**Strain along [0001] under uniaxial stress needed for a given uniaxial stress in LiInO2 (R-3m)**

Calculations with LAK, run in VASP, were used to find the strain along [0001] under uniaxial stress that brings the uniaxial stress of LiInO2 (R-3m) to -1.971 GPa, allowing a deviation of 0.200 GPa. For this question the available runs cover -1.5, -0.75, +0.75 and +1.5 % only.

The opening run is made at +0.75 % and comes out at 0.875 GPa.

So far the result is too high. It is known that more stretching needs more tensile stress, so -0.75 % is the natural next step, and it gives -0.825 GPa.

A straight line through the last two runs reaches the target at about -1.76 %. The nearest available setting is -1.5 %, which gives -1.836 GPa.

With this the result falls inside the tolerance, so no further runs are needed.